Among 12 crystals of space group P6/mmm, a crystal with a shear modulus of 87 GPa, within 2 GPa, was sought by calculating the shear modulus of one candidate after another with PET-OMat-S in UPET. The candidates and their formation energy, as known from earlier calculations, are set out below.

| candidate | formation energy (eV/atom) |
|---|---|
| LaFe5 | 0.0587 |
| ScPt5 | −0.5024 |
| SrZrNi10 | −0.1304 |
| CaZn2Pd3 | −0.6349 |
| ScCo3P2 | −0.7482 |
| KCo2Hg9 | 0.1356 |
| PrNi2Si3 | −0.5830 |
| YZn3C2 | 0.6275 |
| Ni6MoSi6 | −0.4499 |
| BaZrNi10 | −0.0455 |
| LaNi3Sn2 | −0.3332 |
| CaZrNi10 | −0.1936 |

Earlier results for crystals of space group P6/mmm show that those with a higher formation energy mostly have a lower shear modulus, and this trend guided the choice. A calculation for CaZrNi10, the first candidate, yields 75 GPa. The result lies below the target, and the search moves to a lower formation energy. For LaNi3Sn2 (−0.3332 eV/atom) the calculation yields 45 GPa. The outcome for LaNi3Sn2 runs counter to the expected trend, so the formation energy cannot be the sole guide. As the value is below the target, ScCo3P2 is chosen next for its lower formation energy of −0.7482 eV/atom, and it gives 88 GPa. This crystal is therefore the one that was sought, and the search ended there.